Among 12 crystals that contain nickel, which one has a density of states near the Fermi level close to 0.46 states/eV per atom? We accept anything within 0.05 states/eV per atom. Each run is a TM calculation in VASP. We start from what earlier calculations give us. That is the mean nearest-neighbour distance of every candidate, listed below.

| candidate | mean nearest-neighbour distance (Å) |
|---|---|
| In3NiPd (P3m1) | 2.6793 |
| NiCuAg2Sn2 (Immm) | 2.6511 |
| InNiSn (half-Heusler) | 2.6504 |
| AlNi2Cu (P4/mmm) | 2.4724 |
| CaNi2Ge2 (I4/mmm) | 2.4961 |
| Ni3Pt (Cu3Au type) | 2.5492 |
| CoNi (CsCl type) | 2.4041 |
| NiMo3 (Pm-3n) | 2.4983 |
| MnAlNi2 (Heusler) | 2.4768 |
| In3NiCu (P3m1) | 2.6169 |
| TiAl2Ni (P4/mmm) | 2.5552 |
| In3NiAg (P3m1) | 2.6859 |

Earlier results give us a hint for crystals that contain nickel. Those with a larger mean nearest-neighbour distance mostly have a lower density of states near the Fermi level. We let this guide the choice. We start with CoNi. The result is 1.48 states/eV per atom. That is too high. So we want a crystal whose mean nearest-neighbour distance is larger. We take In3NiCu, with a mean nearest-neighbour distance of 2.6169 Å. It gives 0.21 states/eV per atom. A linear estimate from the last two points says the mean nearest-neighbour distance should be about 2.5750 Å. The closest remaining candidate is TiAl2Ni, with 2.5552 Å. Its result is 0.49 states/eV per atom. That result falls inside the tolerance. The search ends here with this crystal, after three runs.